Which of 10 crystals that contain cobalt has a net spin moment per atom of 1.122 μB, within 0.040 μB? To answer this, PBEsol calculations in the unnamed code were run for one candidate at a time. For reference, the candidates' volumes per atom from earlier calculations were as follows.

| candidate | volume per atom (Å³) |
|---|---|
| YCoNi (Imma) | 14.63 |
| Ta4CoRu (P4/mmm) | 17.90 |
| FeCo3Ni3 (R3m) | 10.50 |
| CoNiW4 (R-3m) | 15.46 |
| CoAg2Sn (Pm) | 16.38 |
| MnCoSeS (R3m) | 14.51 |
| Nb2Co2CuAg (Pmma) | 13.80 |
| Mn3Co2NiSi6 (Cmmm) | 12.73 |
| Co7Cu3 (Amm2) | 10.65 |
| Lu2FeCoC2 (Pmmm) | 13.82 |

Earlier results for crystals that contain cobalt showed that those with a larger volume per atom mostly had a smaller net spin moment per atom. This trend guided the choice of candidates.

1. Candidate 1, Ta4CoRu, gave a net spin moment per atom of 0.076 μB.
2. Since the value fell short of the target, Mn3Co2NiSi6 was chosen for its smaller volume per atom of 12.73 Å³. Its result was 0.301 μB.
3. The result lay below the target. The next candidate, FeCo3Ni3, had a smaller volume per atom (10.50 Å³) and gave 1.297 μB.
4. A straight line through the last two results put the target at a volume per atom of about 10.89 Å³. Of the remaining candidates, Co7Cu3 came nearest (10.65 Å³) and gave 1.096 μB.

This crystal met the target, so the search stopped here.